## Setting the maximum atomic spin moment of Ti3CrMo2N6 (P-6) by adjusting the biaxial strain in the (0001) plane

The target is a maximum atomic spin moment of 0.592 μB for Ti3CrMo2N6 (P-6), with a tolerance of 0.020 μB, and the setting to be varied is the biaxial strain in the (0001) plane. The calculations are done with PBEsol in VASP 6.6.1. Only the settings -1.5, -0.75, 0, +0.75 and +1.5 % are available for the runs.

The search begins at 0 %, where the result is 0.456 μB. The result so far is too low, but with only one point the direction of change is not yet known. A second run at -0.75 % gives 0.373 μB.

A straight line through the last two results reaches the target at about +1.23 %. The nearest available setting is +1.5 %, which gives 0.598 μB. With this result the target of 0.592 μB is met within the tolerance, and the search ends.